## Screening germanium-doped crystals that contain phosphorus for a given substitution energy

Calculations with r2SCAN in the unnamed plane-wave code search 9 germanium-doped crystals that contain phosphorus for a substitution energy of 1.51 eV, within 0.05 eV. One candidate is calculated at a time. The following table shows the change in volume per atom for each candidate, taken from earlier calculations.

| candidate | crystal structure | defect | change in volume (%) |
|---|---|---|---|
| Mg2InPN4 | Pmn2_1 | Ge-doped, cell of 64 atoms | −0.604 |
| Ag5PS4Cl2 | Amm2 | Ge-doped, cell of 48 atoms | 0.559 |
| Li2PNO2 | Cmc2_1 | Ge-doped, cell of 36 atoms | 3.145 |
| TaNb3AsP3 | Cm | Ge-doped, cell of 24 atoms | 0.938 |
| TaNbAsP | Imm2 | Ge-doped, cell of 36 atoms | 0.074 |
| Ga2InP3 | Cm | Ge-doped, −3.6% biaxial strain in the (11-20) plane, cell of 24 atoms | 0.735 |
| GaAlP2 | R3m | Ge-doped, cell of 28 atoms | −0.581 |
| AlIn3P4 | P-43m | Ge-doped, cell of 32 atoms | 0.869 |
| AlP | NiAs type | Ge-doped, cell of 48 atoms | 0.766 |

In germanium-doped crystals that contain phosphorus, the change in volume per atom and the substitution energy mostly rise together, as earlier results show. Those with a larger change in volume per atom thus tend to have a higher substitution energy. This guided the search.

The first candidate is Ge-doped Mg2InPN4. Its substitution energy is 1.40 eV. The result is too low. The next crystal, Ge-doped GaAlP2, has a larger change in volume per atom of −0.581 %. It yields 1.48 eV. The crystal meets the condition. The search took two runs.